# Setting the lattice parameter a of GaAlN2 (P3m1) through control of share of Ga replaced by B

Calculations with PBEsol in VASP serve to establish the share of Ga replaced by B at which GaAlN2 (P3m1) attains a lattice parameter a of 3.1480 Å, within 0.0100 Å. The available runs are restricted to the settings 0, 33.3, 66.7 and 100 %.

The initial run is made at 66.7 % and gives 2.9413 Å. The value is too low, but one run alone does not indicate the direction of change, so a second run follows at 100 %, giving 2.8510 Å. The last step led away from the target, so the search turns to the other side, at 33.3 %, which yields 3.0470 Å. Since the last step did not go far enough, the setting is advanced to 0 %, which yields 3.1460 Å. With this result the target of 3.1480 Å is met within the tolerance, and the search ends.